Using VASP 6.6.1 with TPSS, we search for the strain along [0001] under uniaxial stress giving BaAgAs (P6_3/mmc) a transverse strain of −0.182 %, within 0.020 %. Runs can only be done at -1.5, -0.75, +0.75 and +1.5 %.

The first run, at +0.75 %, gives −0.127 %.

The value so far is too high. Since a crystal that is stretched in one direction usually shrinks across it, the next run uses +1.5 %, which gives −0.251 %.

Among the available settings, none meets −0.182 % within the tolerance. The two neighbours +0.75 % and +1.5 % enclose it, with +0.75 % closest at −0.127 %. Linear interpolation between their results gives about +1.08 %.